## Grüneisen parameter of crystals that contain nitrogen: search for a target value

The aim is a crystal among 8 crystals that contain nitrogen whose Grüneisen parameter is 1.90, within 0.04. The Grüneisen parameter is obtained with PBE in VASP for one candidate after another.

The following values of Debye temperature come from earlier calculations on the candidates.

```
candidate	elastic Debye temperature (K)
ScN (rock salt)	880
Al3BN4 (P-43m)	1043
AlB3N4 (P-43m)	1436
AlBN2 (P-4m2)	1192
HfN (rock salt)	492
BN (wurtzite)	1893
AlN (zinc blende)	923
BN (zinc blende)	1893
```

The choice among crystals that contain nitrogen is guided by earlier results. Within crystals that contain nitrogen, a higher Debye temperature mostly comes with a smaller Grüneisen parameter.

1. The first candidate is BN (zinc blende), with a Grüneisen parameter of 0.86.
2. Too low, so the search moves to a lower Debye temperature. ScN, with 880 K, gives 1.83.
3. The target lies above this value, so HfN, at a lower Debye temperature of 492 K, is calculated next: 1.92.

This crystal satisfies the target, and no further candidates are needed.